# Locating the pressure at which SrTi2GeO6 (P4/mmm) reached the desired density

Calculations with PBEsol in the unnamed code were made to find at which pressure the density of SrTi2GeO6 (P4/mmm) would come to 5.16 g/cm³, with a tolerance of 0.01 g/cm³. Only the settings 0, 2, 4 and 6 GPa were open to calculation.

At 0 GPa, the first calculation yielded 5.06 g/cm³. The current result was too low. As pressure raises the density, the setting was moved to 2 GPa, where the value came out at 5.11 g/cm³. The last two runs, joined by a straight line, pointed to about 4.0 GPa. The next run was therefore made at 4 GPa, the nearest setting available, and gave 5.16 g/cm³. This result met the target of 5.16 g/cm³ within the tolerance, which ended the search after three runs.